The question was at which biaxial strain in the (0001) plane the mean nearest-neighbour distance of SnS2 (CdI2 type) reaches 2.5740 Å, within 0.0010 Å. I answered it with PBE+D3(BJ) calculations in VASP. The setup allows runs at -2.4, -1.6, -0.8 and 0 %, but not at any other setting.

The run at −2.4 % came first, with 2.5587 Å. With the current value too low, and given that stretching a crystal usually moves its atoms apart, the sensible next step was −1.6 %. It produced 2.5664 Å. Drawing a straight line through the last two results puts the target near −0.81 %, so I went to the closest setting, −0.8 %, and got 2.5743 Å. This lands close enough to the target of 2.5740 Å, and the search ended after three runs.